# WMoSe4 (single layer): setting the band gap by strain along the line at right angles to a shortest lattice vector under uniaxial stress

The question is which strain along the line at right angles to a shortest lattice vector under uniaxial stress brings the band gap of WMoSe4 (single layer) to 1.434 eV, within 0.006 eV. Calculations with PBEsol in Quantum ESPRESSO answer it. The available settings are 0, +1.2, +2.4 and +3.6 %. No others can be run.

The search starts at 0 %. The result is 1.554 eV. The first setting lay at the edge of the range. The resulting value was too high. The search could only continue in one direction. It continued with +1.2 %. The value there is 1.531 eV. The last step helped but fell short. At +3.6 %, further along, the result is 1.436 eV. At +3.6 %, the result is 1.436 eV. This meets the target of 1.434 eV. The search took three runs.